This search targets a band gap of 1.83 eV (within 0.03 eV) for GaN (zinc blende), varying the biaxial strain in the (110) plane. All runs use r2SCAN in the unnamed code. Runs can be performed at 0, +1, +2 and +3 %, but not at any intermediate setting.

A first run at +1 % gives 2.00 eV.
Too high so far. To see which way to move, we add a run at 0 %, giving 2.17 eV.
Drawing a straight line through the latest two points puts the target near +2.0 %. At +2 %, the closest setting, the result is 1.83 eV.
That result meets the target of 1.83 eV within the tolerance, and we stop after three runs.